We look for a density of 6.6 g/cm³, to within 0.1 g/cm³, among 11 crystals of space group P2/m, calculating the candidates one by one with vdW-DF-C09 in SIESTA. The table below lists the known mean atomic mass of each candidate.

```
candidate  mean atomic mass (u)
LuScIn2N4                  63.2
ZrPtSe4                   100.4
NbInP2Br2                  71.6
TaSnSe4                   102.6
NiPdTe4                   112.6
ZrHfSe4                    97.6
Mg6ZnCdO8                  28.2
SiSeS                      46.4
ScInCu2O4                  43.9
ZrSnSe4                    87.6
ZrHf2SnS8                  68.6
```

Within crystals of space group P2/m, earlier results show the mean atomic masses and densities mostly rising together, with a higher mean atomic mass usually meaning a higher density. This is what guides our choice.

Starting with SiSeS, we get 3.9 g/cm³. Since this falls short, the next candidate should have a higher mean atomic mass. We take ZrPtSe4, with 100.4 u, and get 7.4 g/cm³. Drawing a straight line through the last two points, we expect the target at a mean atomic mass of roughly 88.1 u. ZrSnSe4, with 87.6 u, is nearest among those left. Its result is 5.7 g/cm³. The straight line through the last two results meets the target at a mean atomic mass of about 94.4 u, so ZrHfSe4, with 97.6 u, comes next. It gives 6.6 g/cm³. Its value matches the target of 6.6 g/cm³ within the tolerance, so this is the crystal the search was meant to find.